## Crystals of space group I-42m that contain phosphorus: screening by elastic constant C44

Among 10 crystals of space group I-42m that contain phosphorus, one is sought whose elastic constant C44 equals 37 GPa to within 1 GPa. Candidates are calculated in turn with PET-OMAD-S, using UPET. For each of the candidates, the mean nearest-neighbour distance is already known from previous calculations and is shown below.

```
candidate  mean nearest-neighbour distance (Å)
Ga4SbAs2P                                2.421
Ag3PS4                                   2.236
In4SbAs2P                                2.609
Al4AsP3                                  2.379
InB3P4                                   2.049
Al4As3P                                  2.409
Ga4Bi2SbP                                2.509
Al4SbAs2P                                2.434
In4SbAsP2                                2.608
Cu3PS4                                   2.159
```

Earlier results for crystals of space group I-42m that contain phosphorus show that those with a larger mean nearest-neighbour distance mostly have a lower elastic constant C44. This guides the choice of candidates.

The search begins with Al4AsP3. Its elastic constant C44 is calculated to be 54 GPa.

A larger mean nearest-neighbour distance is called for, as the last value was too high. For Ga4Bi2SbP, with a mean nearest-neighbour distance of 2.509 Å, the calculation gives 32 GPa.

Drawing a straight line through the last two points, one expects the target at a mean nearest-neighbour distance of roughly 2.479 Å. Al4SbAs2P, with 2.434 Å, lies nearest to this and yields 48 GPa.

The search ends without a match. From the results so far and the rule that guided the search, the wanted crystal should have a mean nearest-neighbour distance between 2.434 Å and 2.509 Å. None of the untried candidates falls in that range. The closest result was that of Ga4Bi2SbP, at 32 GPa.